Searching crystals of space group Cm for a target formation energy

Our task is to find, among 9 crystals of space group Cm, a crystal with a formation energy of -1.871 eV/atom, within 0.070 eV/atom. Each candidate is calculated in turn with r2SCAN, using the unnamed code.

The table below lists the mean atomic mass of every candidate, which is known in advance.

| candidate | mean atomic mass (u) |
|---|---|
| AlGaInSb3 | 96 |
| Ga6Sb3As2P | 80 |
| Al6Sb3As2P | 59 |
| K2TaNbO6 | 45 |
| In6Bi2Sb3P | 125 |
| AlSb | 74 |
| In6Sb3As2P | 103 |
| Sr2Mg3CdBi2Sb2 | 102 |
| GaIn2AsP2 | 73 |

For crystals of space group Cm, earlier results suggest that the mean atomic mass and the formation energy tend to rise together: a higher mean atomic mass mostly comes with a higher formation energy. This helps us choose among the candidates.

For the first candidate, K2TaNbO6, the formation energy comes to -2.851 eV/atom.

To raise the result, a candidate with a higher mean atomic mass is selected: AlSb (74 u), giving 0.152 eV/atom.

If we draw a straight line through the last two results, the target falls at a mean atomic mass of roughly 54 u. The closest remaining candidate is Al6Sb3As2P, at 59 u, which yields -0.416 eV/atom.

At this point the search can go no further. The rule we have followed, together with what the calculations have shown, puts the mean atomic mass of the wanted crystal somewhere between 45 u and 59 u, yet none of the remaining candidates lies there. Of everything computed in the three runs, the value for K2TaNbO6 came closest, at -2.851 eV/atom.